For BeCl2 (Ibam), the share of Cl replaced by Se was sought at which the lattice parameter c equalled 5.1971 Å to within 0.0030 Å. All runs used PBE+D3(BJ) in VASP. No runs could be made outside the settings 0, 5, 12.5 and 25 %.

The search started at 25 %, which gave 5.2443 Å. The initial setting was at one end of the range, and the result was too high. All remaining candidates lay on one side of it. The next run used 12.5 % and gave 5.2067 Å.

The step had not gone far enough. Going on to 0 % gave 5.1884 Å. A linear estimate from the last two results put the target at about 5.9 %. The run was made at 5 %, the closest setting, and gave 5.1958 Å. That value lay within the tolerance, and the search was closed.